The aim here is a surface energy of 1.592 J/m² for TiS (WC type), accurate to 0.009 J/m², and the setting to vary is the thickness of a film with (11-20) faces. All runs use PBE in Quantum ESPRESSO 7.5. The calculations are limited to a fixed set of settings, namely 4.9, 6.5, 8.2 and 9.8 Å, and no values in between are available.

The first run, at 4.9 Å, gives 1.480 J/m².
The first run used a setting at one end of the available range, and its value came out too low. Only settings on one side remain, so the next run uses 8.2 Å. It gives 1.642 J/m².
The runs at 4.9 Å and 8.2 Å fall on either side of the target. So 6.5 Å is next, and it yields 1.598 J/m².
With this the target of 1.592 J/m² is reached within the tolerance, and the search ends after three runs.